At what biaxial strain in its plane does the work function of CoC2S2N2 (single layer) reach 4.40 eV, to within 0.02 eV? We answer this with calculations using PBE in CP2K. Structural relaxation was done beforehand, with LDA. The runs are restricted to 0, +1, +2 and +3 %, and no other settings can be used.

We start at 0 %, which gives 4.25 eV. At the extreme setting the value is too low. With no setting further out to try, the search has to continue on the opposite side, and +2 % is the next candidate. Its result is 4.43 eV. The target lies between the results at 0 % and +2 %, so the next run is at +1 %, between the two. It gives 4.35 eV. Although 4.40 eV falls between the results for +1 % and +2 %, neither is close enough, and there is no setting between them to try. We therefore report +2 %, at 4.43 eV, as the closest. Interpolating linearly between the two suggests the target would be reached at about +1.6 %.